Search for a target volume per atom among crystals of three elements

To identify which of 11 crystals of three elements has a volume per atom of 10.26 Å³ within 0.40 Å³, we compute the volume per atom of individual candidates sequentially with SevenNet-0 in SevenNet 0.13.0.

The table below lists the previously known mean atomic mass of each candidate.

```json
[
  {"candidate": "CoNi2Ge6 (P-3m1)", "mean atomic mass (u)": 68},
  {"candidate": "Si3Ge4Sn (P3m1)", "mean atomic mass (u)": 62},
  {"candidate": "HfGeO4 (Cmmm)", "mean atomic mass (u)": 53},
  {"candidate": "CaAgP (P-62m)", "mean atomic mass (u)": 60},
  {"candidate": "Nb2GaC (P6_3/mmc)", "mean atomic mass (u)": 67},
  {"candidate": "Ti4WC5 (R-3m)", "mean atomic mass (u)": 44},
  {"candidate": "SrTaO3 (cubic perovskite)", "mean atomic mass (u)": 63},
  {"candidate": "Ga5InN6 (Cm)", "mean atomic mass (u)": 46},
  {"candidate": "Ni6Si2B (P-62m)", "mean atomic mass (u)": 47},
  {"candidate": "VAsO4 (Cmcm)", "mean atomic mass (u)": 32},
  {"candidate": "GaInN2 (P6_3mc)", "mean atomic mass (u)": 53}
]
```

Among crystals of three elements, previous calculations indicate that a higher mean atomic mass generally accompanies a larger volume per atom, and the selection is made accordingly.

Calculation of the volume per atom of GaInN2, the first candidate, gives 13.08 Å³. This result is too high, so a crystal with a lower mean atomic mass is chosen next: Ga5InN6, with a mean atomic mass of 46 u. It gives 12.40 Å³. The result being too high, the search proceeds to Ti4WC5, whose mean atomic mass of 44 u is lower. It returns 10.24 Å³. This identifies the crystal sought, and no further candidates need to be examined.